# Selection of a crystal by elastic constant C11 from crystals that contain lithium

Which of 12 crystals that contain lithium has an elastic constant C11 of 181 GPa, within 7 GPa? The elastic constant C11 is calculated with r2SCAN in the unnamed code, one candidate at a time.

Earlier calculations give the mean nearest-neighbour distance of each candidate:

```
candidate    structure  mean nearest-neighbour distance (Å)
Li8TiO6         P6_3cm                                 1.90
LiIn2BiSe2       I-4m2                                 2.65
LiCo2Sn        Heusler                                 2.54
Li2F         CdI2 type                                 2.01
NaLiNb2O6           R3                                 1.96
Li3Cu       Cu3Au type                                 2.78
LiScCo4Se8       F-43m                                 2.42
LiAgO           I4/mmm                                 1.98
LiGa2         fluorite                                 2.55
LiNbCl3       P6_3/mmc                                 2.36
LiGaTe2          I-42d                                 2.66
LiAuB2C2         P-3m1                                 1.88
```

Among crystals that contain lithium, a larger mean nearest-neighbour distance has mostly gone with a lower elastic constant C11 in earlier results. The search uses this as a guide.

The search starts with LiGa2, which gives 49 GPa. This is too low, so the next candidate has a smaller mean nearest-neighbour distance: Li2F, with 2.01 Å. It gives 84 GPa. Below target, so the next candidate is LiAuB2C2, with a smaller mean nearest-neighbour distance of 1.88 Å. It gives 439 GPa. The value is too high. The candidate LiAgO has a larger mean nearest-neighbour distance, 1.98 Å, and its result is 119 GPa. Fitting a straight line to the last two points places the target near a mean nearest-neighbour distance of 1.96 Å. NaLiNb2O6, with 1.96 Å, is nearest among those left and yields 218 GPa. Outcome: no crystal found. Taken together, the results and the search rule put the expected mean nearest-neighbour distance between 1.96 Å and 1.98 Å. None of the candidates not yet computed falls in this interval. Closest value obtained: 218 GPa, for NaLiNb2O6.